Tuning the volume per atom of RbPb2I5 (I4/mcm) by pressure

The question was at which pressure the volume per atom of RbPb2I5 (I4/mcm) reached 32.661 Å³, within 0.300 Å³. I answered it with calculations using PBEsol in VASP. The calculations could only be run at 0, 2, 4 and 6 GPa.

I started at 0 GPa, which gave 37.980 Å³. The result so far was too high, and pressure lowers the volume per atom. That pointed to 2 GPa as the next setting, which gave 34.493 Å³. Still not far enough, though the direction was right, so I continued to 6 GPa. That gave 31.081 Å³. A linear estimate from the previous two points gave about 4.1 GPa. I ran the nearest available setting, 4 GPa, which gave 32.512 Å³. That matched the target of 32.661 Å³ within the tolerance, so I stopped.